Calculations with SCAN in GPAW serve to locate the biaxial strain in the (001) plane at which KBaZrNbO6 (F-43m) reaches a band gap of 2.75 eV, within 0.01 eV. Relaxation of the crystal structures had been done beforehand with PBEsol. Only the settings -0.8, 0, +0.8 and +1.6 % were available for the runs.

At 0 %, the first run yields 2.86 eV.

Since the value is above the target and a single run gives no direction, a second run follows at -0.8 %, giving 2.88 eV.

Reversing direction, the next run is made at +0.8 % and gives 2.80 eV.

A straight line through the last two runs reaches the target at about +1.80 %. The nearest available setting is +1.6 %, which gives 2.75 eV.

That result lies close enough to 2.75 eV, so no further run is needed.

All runs described above are listed below in the order in which they were made.

\begin{tabular}{lr}
\hline
strain (\%) & band gap (eV) \\
\hline
0 & 2.86 \\
-0.8 & 2.88 \\
0.8 & 2.80 \\
1.6 & 2.75 \\
\hline
\end{tabular}